We looked for a crystal among 11 crystals of two elements whose transverse speed of sound is 3.3 km/s, with a tolerance of 0.1 km/s. Each candidate was calculated in turn with MACE-MPA-0 in MACE. The known mean atomic mass values of the candidates are these:

```
candidate     structure  mean atomic mass (u)
NiPd          NiAs type                    83
TiNb               Cmmm                    70
In3Ag2            P-3m1                   112
Co2B       antifluorite                    43
Al2Co      antifluorite                    38
AlFe          CsCl type                    41
CaIn3        Cu3Au type                    96
Ba2O3            I4_1md                    65
MoSn2            P6_222                   111
CaGe2            I4/mmm                    62
Pd3Se2              R32                    95
```

To pick candidates, we used a trend from earlier results for crystals of two elements. There, a higher mean atomic mass mostly comes with a lower transverse speed of sound.

First we calculated CaGe2: 1.7 km/s. This is too low, so next we tried a crystal with a lower mean atomic mass: Al2Co, whose mean atomic mass is 38 u. It gives 3.3 km/s. That is close enough, so this is the one.